Among 12 crystals that contain sulfur, a crystal with a minimum direct gap of 1.87 eV within 0.08 eV is sought. The minimum direct gap is obtained for one candidate after another from HSE06@PBE calculations in GPAW. The calculations were performed on structures that had been relaxed beforehand with PBE. Each candidate is listed below together with its known mean atomic mass.

| candidate | mean atomic mass (u) |
|---|---|
| ZrAg2WS6 (R3) | 68.32 |
| ZnHgS2 (R3m) | 82.52 |
| GaInS3 (R32) | 56.14 |
| Zn2Cd4Se3S3 (P3m1) | 76.12 |
| ZnBeS2 (P3m1) | 34.63 |
| Mg2Hg4SeS5 (P3m1) | 90.85 |
| Cd3HgSe2S2 (Pmm2) | 94.99 |
| Na2LiS3 (Amm2) | 24.85 |
| ZnCd2S3 (I-4m2) | 64.40 |
| WSiGeS6 (P2) | 52.99 |
| RbLiS2 (P3m1) | 39.13 |
| MgZn6CdS8 (P-42m) | 49.09 |

Within crystals that contain sulfur, earlier results show a smaller minimum direct gap for most of those with a higher mean atomic mass. This serves as a guide in choosing among the candidates. The initial candidate is ZnCd2S3, which gives 2.20 eV. The result lies above the target, so Zn2Cd4Se3S3 is taken next because of its higher mean atomic mass of 76.12 u. It gives 1.41 eV. A linear estimate from the last two results places the target near a mean atomic mass of 69.30 u. The closest remaining candidate is ZrAg2WS6, at 68.32 u. Its result is 1.41 eV. Outcome: the target of 1.87 eV was not reached. Taken together with the guiding rule, the results so far place the wanted mean atomic mass between 64.40 u and 68.32 u. No candidate not yet tried has a value in that interval, and the search has accordingly been stopped. The closest value obtained was 2.20 eV, for ZnCd2S3.